To identify a crystal with a change in volume per atom of 0.9 % (tolerance 0.2 %) among 10 chlorine-doped crystals, r2SCAN calculations were run in VASP for one candidate at a time. Previously calculated values of the distance to the site's neighbours for the candidates are summarised below.

| candidate | crystal structure | defect | mean distance to neighbours (Å) |
|---|---|---|---|
| HgS | zinc blende | Cl-doped, cell of 32 atoms | 2.91 |
| W2C | P-31m | Cl-doped, cell of 27 atoms | 2.36 |
| Na4SeSO8 | F222 | Cl-doped, cell of 28 atoms | 2.68 |
| MoP | WC type | Cl-doped, cell of 36 atoms | 2.50 |
| PbSe | rock salt | Cl-doped, cell of 32 atoms | 3.18 |
| ZnCdO2 | R3m | Cl-doped, cell of 28 atoms | 2.53 |
| Zr2NbCN2 | Imm2 | Cl-doped, cell of 30 atoms | 2.55 |
| Zr3TiN4 | P4/mmm | Cl-doped, cell of 32 atoms | 2.50 |
| ScBiSO2 | P-6m2 | Cl-doped, cell of 30 atoms | 2.96 |
| Cd3Hg3Se4S2 | P3m1 | Cl-doped, cell of 36 atoms | 2.93 |

Earlier results for chlorine-doped crystals showed that those with a larger distance to the site's neighbours mostly had a smaller change in volume per atom. This guided the choice of candidates.

The search began with Cl-doped ZnCdO2, which gave 3.7 %. The result was too high, so a crystal with a larger distance to the site's neighbours was chosen next: Cl-doped HgS, with a distance to the site's neighbours of 2.91 Å. It gave 1.9 %. A straight line through the last two results placed the target at a distance to the site's neighbours of about 3.12 Å. Of the remaining candidates, Cl-doped PbSe came closest (3.18 Å) and gave 0.3 %. The value was below the target. A crystal with a smaller distance to the site's neighbours, Cl-doped ScBiSO2 at 2.96 Å, was calculated next and yielded 0.9 %. This matched the target of 0.9 % within the tolerance, so this crystal was the one being looked for.